Selection of a crystal of prescribed band gap from crystals that contain tantalum

We search 13 crystals that contain tantalum for one with a band gap of 0.762 eV within 0.100 eV, calculating band gap with PBE in GPAW for one candidate at a time. Geometries were taken from a preceding PBEsol relaxation.

Known values of mean atomic mass for all candidates are as follows.

```json
[
  {"candidate": "Zr2Ta3CrN6 (P3m1)", "mean atomic mass (u)": 71.8},
  {"candidate": "TiTaN2 (P3m1)", "mean atomic mass (u)": 64.2},
  {"candidate": "LiTaO3 (Cmcm)", "mean atomic mass (u)": 47.2},
  {"candidate": "Ta3VO10 (Pm)", "mean atomic mass (u)": 53.8},
  {"candidate": "LuTaO4 (Cmmm)", "mean atomic mass (u)": 70.0},
  {"candidate": "TaAlO4 (Cmmm)", "mean atomic mass (u)": 45.3},
  {"candidate": "TaAg (Cmmm)", "mean atomic mass (u)": 144.4},
  {"candidate": "NaTaO3 (R3c)", "mean atomic mass (u)": 50.4},
  {"candidate": "Ti2TaVMo2 (Pmma)", "mean atomic mass (u)": 86.6},
  {"candidate": "Ti2Ta2Si3Ge (Pm)", "mean atomic mass (u)": 76.8},
  {"candidate": "TaNbO5 (Pmn2_1)", "mean atomic mass (u)": 50.6},
  {"candidate": "TaNbV2O10 (P4)", "mean atomic mass (u)": 38.3},
  {"candidate": "HfTa3Se8 (I-42m)", "mean atomic mass (u)": 112.8}
]
```

For crystals that contain tantalum, a smaller band gap is mostly found together with a higher mean atomic mass, according to earlier results. Candidates are chosen accordingly.

The first calculation, for TiTaN2, yields 0.000 eV. The result is too low. Next is a crystal with a lower mean atomic mass: LiTaO3, with 47.2 u. It gives 3.731 eV. Linear estimate: mean atomic mass of about 60.7 u. Among the remaining candidates, Ta3VO10 (53.8 u) is nearest and yields 0.708 eV. This crystal meets the criterion. The search ends after three runs.